# Search for a target volume per atom among crystals of two elements

Using PBE+D3(BJ) in the unnamed plane-wave code, the volume per atom is calculated for candidates from a set of 13 crystals of two elements, one after another, until one reaches 19.8 Å³ within 1.0 Å³.

The mean atomic mass of each candidate is already known and is listed in the table below.

| candidate | structure | mean atomic mass (u) |
|---|---|---|
| HgS | rock salt | 116.33 |
| TiB4 | P6/mmm | 18.22 |
| ZrS | rock salt | 61.64 |
| WC | Cm | 97.93 |
| H3C2 | C2/m | 5.41 |
| TaN | P6/mmm | 97.48 |
| MgF2 | Pa-3 | 20.77 |
| NaI4 | C2/m | 106.12 |
| CaF2 | CdI2 type | 26.02 |
| AgI | zinc blende | 117.39 |
| TeO2 | P2_12_12_1 | 53.20 |
| ZnS | zinc blende | 48.72 |
| Ta2N | P-31m | 125.30 |

Among crystals of two elements, a higher mean atomic mass has mostly gone with a larger volume per atom in earlier results, and the search makes use of this. The first candidate is AgI, whose volume per atom comes out as 34.3 Å³. The result lies above the target, so the search turns to TeO2, whose mean atomic mass of 53.20 u is lower. Its calculated value is 15.3 Å³. The last two results, joined by a straight line, indicate a mean atomic mass of about 68.40 u. The next candidate is therefore ZrS, whose mean atomic mass of 61.64 u is closest, and the calculation gives 17.2 Å³. The result lies below the target, so the search turns to WC, whose mean atomic mass of 97.93 u is higher. Its calculated value is 10.4 Å³. The value for WC runs against the expected trend and lies further from the target. Other factors besides the mean atomic mass play a part, and the search continues. Since the result is below the target, a crystal with a higher mean atomic mass is chosen next. This is HgS, whose mean atomic mass is 116.33 u, and its result is 20.6 Å³. This is close enough to the target of 19.8 Å³, and the search among the crystals ends here.